The question was which of 11 point defects in crystals that contain sulfur has a substitution energy of 0.77 eV, within 0.07 eV. The substitution energy was calculated with PBEsol in the unnamed code, for one candidate at a time.

Listed below is the change in volume per atom of each candidate, taken from earlier calculations.

| candidate | crystal structure | defect | change in volume (%) |
|---|---|---|---|
| ScS | rock salt | Y-doped, cell of 54 atoms | 0.8 |
| Sn4Pb2Se3S3 | Pm | Bi-doped, cell of 24 atoms | 1.4 |
| NbCu3S4 | P-43m | Ti-doped, cell of 32 atoms | -0.3 |
| ZnCu2SiS4 | Pmn2_1 | In-doped, cell of 32 atoms | 2.7 |
| Pb6Te2Se3S | P3m1 | In-doped, cell of 36 atoms | -0.8 |
| MgCd5S6 | P3m1 | Te-doped, cell of 36 atoms | 1.8 |
| Re3SnTe4S4 | R3m | P-doped, cell of 48 atoms | 0.0 |
| AgSbS | Pnma | O-doped, cell of 24 atoms | -3.0 |
| ZnCu2GeS4 | Pmn2_1 | Cl-doped, cell of 32 atoms | 1.6 |
| Zn3HgS4 | P-4m2 | Cu-doped, +1.2% biaxial strain in the (001) plane, cell of 32 atoms | -2.0 |
| NiCuS2 | P3m1 | Zn-doped, cell of 36 atoms | 1.1 |

Earlier results for point defects in crystals that contain sulfur show that those with a larger change in volume per atom mostly have a higher substitution energy, and this was used to guide the choice of candidates.

For Cl-doped ZnCu2GeS4, the first candidate, the substitution energy came out as 0.66 eV. Too low a result was obtained, and the next candidate, Te-doped MgCd5S6, was picked for its larger change in volume per atom of 1.8 %. Its result is 0.79 eV. This agrees with the target of 0.77 eV within the tolerance, and the search was concluded with this crystal. In total, two runs were made.